For BP (zinc blende), the isotropic strain giving a volume per atom of 11.97 Å³ (within 0.05 Å³) is determined by r2SCAN calculations in the unnamed plane-wave code. Results can be obtained for 0, +0.54, +0.93 and +2.52 %, but not for intermediate or other settings.

The run at 0 % comes first and gives 11.67 Å³.

As the value is too low and a stretched lattice has more volume per atom, the next run uses +0.54 %. The result is 11.86 Å³.

A straight line through the last two runs reaches the target at about +0.85 %. The nearest available setting, +0.93 %, gives 12.00 Å³.

With the target of 11.97 Å³ met within tolerance, no further run is needed. The search took three runs.

The runs, listed in the order in which they were made:

```json
[
  {"strain (%)": 0, "volume per atom (Å³)": 11.67},
  {"strain (%)": 0.54, "volume per atom (Å³)": 11.86},
  {"strain (%)": 0.93, "volume per atom (Å³)": 12.00}
]
```